## Finding a wanted bulk modulus among crystals of space group R3m

In this section I look among 12 crystals of space group R3m for one whose bulk modulus is 80.6 GPa, to within 6.0 GPa. Each candidate was calculated in turn with PET-OMAD-S+D3(BJ), using UPET. The following table summarises the mean nearest-neighbour distance of each candidate, taken from calculations carried out earlier.

```
candidate,mean nearest-neighbour distance (Å)
BiSb3Se6,2.8184
AlInO3,1.9298
Ga7Sb2As5,2.4563
Sc2GaIn2N5,2.2094
Y2Al2In3N7,2.2438
Y2ScGaN4,2.2672
AlIn3Sb3As,2.6039
Al5AsP4,2.3555
TiSi3C4,1.8896
Al2SeS,2.3670
AlGa4Sb5,2.6153
In5BiSb4,2.7957
```

Among crystals of space group R3m, a larger mean nearest-neighbour distance has mostly gone together with a lower bulk modulus in earlier results, and I let this guide my choice.

The search starts with Y2Al2In3N7. Its bulk modulus is 192.4 GPa.

The result is above the target. Moving to a larger mean nearest-neighbour distance, I took AlGa4Sb5, at 2.6153 Å, which gives 53.6 GPa.

From the last two results, a linear estimate gives a mean nearest-neighbour distance of about 2.5430 Å for the target. The candidate left with the closest mean nearest-neighbour distance is AlIn3Sb3As (2.6039 Å), and it gives 51.8 GPa.

Contrary to expectation, AlIn3Sb3As moves the result away from the target. The mean nearest-neighbour distance is thus only a partial guide, but I keep to the search. Since the value falls short of the target, the next candidate should have a smaller mean nearest-neighbour distance. I chose Al2SeS (2.3670 Å) and obtained 37.9 GPa.

Against the tendency I had assumed, Al2SeS moves the value away from the target. This shows that the mean nearest-neighbour distance does not determine everything. The search continues. As the value is too low, I went on to Y2ScGaN4, whose mean nearest-neighbour distance of 2.2672 Å is smaller. The calculation gives 187.9 GPa.

A straight line through the last two results puts the target at a mean nearest-neighbour distance of about 2.3386 Å. Of the remaining candidates, Al5AsP4 comes nearest, at 2.3555 Å, and it gives 84.1 GPa.

This crystal is the one sought, and six runs were enough to find it.